**Which share of Ta replaced by Nb gives Ta2O5 (Pbam) the wanted mean nearest-neighbour distance**

At which share of Ta replaced by Nb does the mean nearest-neighbour distance of Ta2O5 (Pbam) reach 1.8597 Å, within 0.0007 Å? We answer this with PBE calculations in the unnamed code. Runs are only possible at the settings 0, 25, 50, 75 and 100 %.

At 25 %, the calculation gives 1.8654 Å. The value is too high. With a single point the direction is unclear, so we try 0 %, which gives 1.8689 Å. A straight line through the two latest runs hits the target near 66 %, so the next run is at 75 %. It gives 1.8583 Å. Between 25 % and 75 % lies the target, so we run at 50 %, which gives 1.8618 Å. Neither 50 % nor 75 % gives a result within the tolerance, although the target 1.8597 Å lies between them and no setting lies in between. Of the two, 75 % is closer, with 1.8583 Å. A linear estimate places the target at about 65 %.

The table below lists all runs described above, in the order in which they were made.

| share replaced (%) | mean nearest-neighbour distance (Å) |
|---|---|
| 25 | 1.8654 |
| 0 | 1.8689 |
| 75 | 1.8583 |
| 50 | 1.8618 |